## Finding a crystal with a set minimum direct gap among crystals that contain molybdenum

To find a minimum direct gap of 1.278 eV, within 0.030 eV, among 10 crystals that contain molybdenum, we calculate the minimum direct gap of single candidates in turn, with optB86b-vdW in VASP.

The volume per atom of each candidate is known from earlier calculations and is listed below.

| candidate | structure | volume per atom (Å³) |
|---|---|---|
| Mo2Se3S | P3m1 | 19.795 |
| WMoTe4 | P-3m1 | 25.355 |
| MoN2 | P6_3/mmc | 9.443 |
| Mo2TeSe3 | P-3m1 | 21.627 |
| MoS2 | P6_3/mmc | 17.850 |
| WMoTe2S2 | P3m1 | 21.471 |
| MoSe2 | R3m | 20.493 |
| WMoSe2S2 | P-6m2 | 19.171 |
| WMoS4 | P-3m1 | 17.928 |
| W3MoS8 | Imm2 | 17.967 |

A useful guide comes from earlier results for crystals that contain molybdenum. Those with a larger volume per atom mostly have a smaller minimum direct gap, so we pick candidates with this in mind.

The first candidate is WMoS4, and its minimum direct gap comes out as 1.501 eV. Since we are above the target, we choose a crystal with a larger volume per atom. MoSe2, at 20.493 Å³, gives 1.502 eV. Contrary to the rule of thumb, MoSe2 took us further from the target. The volume per atom is evidently not the only factor, so we carry on. Since we are above the target, we choose a crystal with a larger volume per atom. Mo2TeSe3, at 21.627 Å³, gives 0.776 eV. A straight line through the last two results puts the target at a volume per atom of about 20.843 Å³. Among the crystals left, WMoTe2S2 comes nearest, with 21.471 Å³, and it gives 1.264 eV. This crystal meets the requirement, which completes the search.